Which of 11 crystals that contain chlorine has a minimum direct gap of 5.0 eV, within 0.2 eV? The minimum direct gap is calculated with PBE in GPAW, one candidate at a time. The geometries used here had been relaxed with PBEsol.

The candidates are listed below together with their known mean atomic mass.

| candidate | mean atomic mass (u) |
|---|---|
| BaSnC2S2N2Cl2 (Pm) | 44.31 |
| Na2ClF (P4/mmm) | 25.11 |
| NaCl (rock salt) | 29.22 |
| Rb2LiRhCl6 (P-3m1) | 49.35 |
| Cs2TiCl6 (Fm-3m) | 58.49 |
| Sc2Cl3F3 (P-6m2) | 31.66 |
| Cs2TiBr2Cl4 (Imm2) | 68.37 |
| SrSnPCl (R3m) | 68.19 |
| Na5Br2Cl3 (Immm) | 38.11 |
| Cs2CdPbCl6 (P4/mmm) | 79.81 |
| CsAuCl3 (I4/mmm) | 87.25 |

Earlier results for crystals that contain chlorine show that a higher mean atomic mass mostly goes with a smaller minimum direct gap. This is used to guide the choice of candidates.

1. For CsAuCl3, the first candidate, a minimum direct gap of 0.6 eV is calculated.
2. As the value lies below the target, Na2ClF is selected, having a lower mean atomic mass of 25.11 u. It gives 5.3 eV.
3. A straight line through the last two results puts the target at a mean atomic mass of about 29.08 u. Of the remaining candidates, NaCl comes nearest (29.22 u) and gives 5.1 eV.

The target, 5.0 eV, is met by this crystal, which is therefore the one sought.